Our question concerns TiTeS (single layer): which biaxial strain in its plane yields a mean nearest-neighbour distance of 2.561 Å within 0.001 Å? We proceed by running r2SCAN calculations in GPAW 26.7.0. Since calculations could be done at 0, +1, +2 and +3 % only, the question must be answered among these values.

Starting at 0 %, we find 2.536 Å.
Because stretching a crystal usually moves its atoms apart and the current value is too low, the search moves to +2 %. The result there is 2.552 Å.
From a straight line through the two latest points, the target should lie at roughly +3.1 %. A run at +3 %, the nearest setting to this, yields 2.560 Å.
This is within the tolerance, so the search ends here.